Among 15 crystals with the Heusler structure, the goal is a mean nearest-neighbour distance of 2.669 Å, within 0.010 Å. Candidates are calculated individually with SevenNet-l3i5 using SevenNet.

For each candidate, the known mean atomic mass is given in the following table.

| candidate | mean atomic mass (u) |
|---|---|
| CoRu2Sn | 94.95 |
| AlCo2Mo | 60.20 |
| Li2TiAl | 22.18 |
| LuYCu2 | 97.74 |
| CoAg2Ru | 93.94 |
| VNi2Sn | 71.76 |
| CrCo2Ge | 60.62 |
| ScPd2Sn | 94.13 |
| Zn2FeSi | 53.67 |
| TaAgRu2 | 122.74 |
| Ta2RuRe | 162.29 |
| TiCo2Sn | 71.11 |
| Co2MoSi | 60.48 |
| LiGa2Pt | 85.37 |
| Mn2FeIr | 89.49 |

Earlier results for crystals with the Heusler structure suggest that a higher mean atomic mass usually goes with a larger mean nearest-neighbour distance, and we use that to guide the choice.

I started with VNi2Sn, whose mean nearest-neighbour distance comes out as 2.618 Å.

Since the result is too low, I moved to a crystal with a higher mean atomic mass, namely LiGa2Pt (85.37 u), which gives 2.676 Å.

This crystal matches the target within tolerance, which ends the search.